The question is which of 12 crystals that contain oxygen has a net spin moment per atom of 0.7 μB, within 0.1 μB. The net spin moment per atom is calculated with LDA+U in GPAW 26.7.0, for one candidate at a time. The structures used here come from an earlier relaxation with PBE. The table below lists the density of states near the Fermi level of each candidate. These values come from earlier calculations.

| candidate | structure | DOS within 0.2 eV of the Fermi level (states/eV per atom) |
|---|---|---|
| Ni2CuO3 | I4/mmm | 0.381 |
| Li4MnCuO4 | P2/m | 0.301 |
| TiVO4 | Cmmm | 0.391 |
| Li4FeCuO4 | P2/m | 0.141 |
| LaCoSO2 | Pmm2 | 0.269 |
| RuBiO3 | R3m | 0.684 |
| SrMn2O3 | Cmmm | 0.290 |
| BaCr2Bi2O | P4/mmm | 0.376 |
| MnBiO3 | R3m | 0.120 |
| FeRuSb2O6 | R3 | 0.490 |
| VWO4 | Cmmm | 0.229 |
| TlCuC2O6 | R-3 | 0.390 |

The choice is guided by earlier results. For crystals that contain oxygen, those with a higher density of states near the Fermi level mostly show a smaller net spin moment per atom.

1. Li4MnCuO4 is the first candidate. Its net spin moment per atom is 0.5 μB.
2. The value is too low. So the search moves to a lower density of states near the Fermi level. The next candidate is VWO4 (0.229 states/eV per atom), which gives 0.4 μB.
3. The result for VWO4 goes the wrong way. The density of states near the Fermi level is therefore not the only factor. The search continues. Since the result was too low, we chose MnBiO3, with a lower density of states near the Fermi level of 0.120 states/eV per atom. It gave 0.8 μB.

This crystal fits. Three runs were made in all.